### GaInSb2 (P4/mmm): the strain along [110] under uniaxial stress that gives a chosen Fermi velocity

The question here is the strain along [110] under uniaxial stress at which the Fermi velocity of GaInSb2 (P4/mmm) comes to 9.047 ×10⁵ m/s, within 0.020 ×10⁵ m/s. It is answered by calculations with SCAN in VASP. All structures used here had first been relaxed with r2SCAN. Calculations can be done at 0, +1, +2 and +3 % and at no other setting.

Starting at 0 %, the result is 9.317 ×10⁵ m/s.

A value that is too high at the outermost setting leaves a single direction open. The search therefore continues with +2 % and obtains 9.046 ×10⁵ m/s.

The result lies close enough to 9.047 ×10⁵ m/s, so the search stops after two runs.